### The mean nearest-neighbour distance of crystals that contain selenium and the choice of a crystal

The search covers 12 crystals that contain selenium, with a mean nearest-neighbour distance of 2.590 Å, within 0.030 Å, as the aim. One candidate at a time is calculated with PET-OMat-S in UPET. The mean atomic mass of each candidate is already known and is listed below.

```
candidate	structure	mean atomic mass (u)
VCu3Se2S2	Cmm2	57.96
TaVSe4	Cmmm	91.30
ZnCd4Te2Se2S	Cm	96.02
Mg2HgSe3	P-3m1	81.02
Mn2SeS	P-6m2	55.23
Sn4TeSe2S	Pmmm	99.06
Al2Cu2Se3S	C2	56.25
ZnTlAsSe	R3m	105.91
Cd2Pb2SeS3	P3m1	101.80
Pb2TeSe	C2/m	155.24
CaCdGeSe3	P-6	77.01
Zn4TeSeS2	P-4m2	66.53
```

For crystals that contain selenium, earlier results show that a higher mean atomic mass mostly goes with a larger mean nearest-neighbour distance, and this guides the choice. The search starts with Pb2TeSe, which gives 3.165 Å. Too high. Moving to a lower mean atomic mass, the next candidate is TaVSe4 (91.30 u), which gives 2.505 Å. A straight line through the two latest results suggests a mean atomic mass near 99.53 u. The remaining crystal closest to it is Sn4TeSe2S (99.06 u), with a result of 2.995 Å. A linear estimate from the last two results places the target near a mean atomic mass of 92.65 u. The closest remaining candidate is ZnCd4Te2Se2S (96.02 u), which gives 2.608 Å. This crystal is therefore the one sought, found after four runs.